### A target surface energy among films with (11-20) faces

We search among 11 films with (11-20) faces for one with a surface energy of 0.440 J/m² within 0.100 J/m², computing one candidate at a time with PBE in Quantum ESPRESSO 7.5. For each candidate, the mean nearest-neighbour distance is known from earlier calculations. The table lists these values.

| candidate | crystal structure | film | mean nearest-neighbour distance (Å) |
|---|---|---|---|
| HgCdSe2(11-20) | P3m1 | 4.4 Å | 2.596 |
| ZrC(11-20) | R3m | 8.2 Å | 2.063 |
| Al2In3P5(11-20) | R3m | 8.2 Å | 2.435 |
| MoP(11-20) | WC type | 8.1 Å | 2.420 |
| ZrHfC2(11-20) | R-3m | 6.6 Å | 2.172 |
| Ga5BiSb4(11-20) | R3m | 6.6 Å | 2.697 |
| TaNbCN(11-20) | P3m1 | 4.5 Å | 2.105 |
| K2NaCl3(11-20) | P-3m1 | 4.3 Å | 2.834 |
| FeNi(11-20) | R-3m | 5.0 Å | 2.431 |
| Y3C2I(11-20) | P-3m1 | 3.7 Å | 2.408 |
| NbP(11-20) | WC type | 11.6 Å | 2.510 |

Among films with (11-20) faces, a larger mean nearest-neighbour distance has mostly gone together with a lower surface energy in earlier results, and the search makes use of this. Candidate one is MoP(11-20), which yields 2.410 J/m². Since the result is too high, we go to a larger mean nearest-neighbour distance: K2NaCl3(11-20), at 2.834 Å, gives 0.210 J/m². To raise the result, we pick Ga5BiSb4(11-20), whose mean nearest-neighbour distance is smaller at 2.697 Å. The calculation gives 0.421 J/m². With its value inside the tolerance around the target of 0.440 J/m², this crystal completes the search after three runs.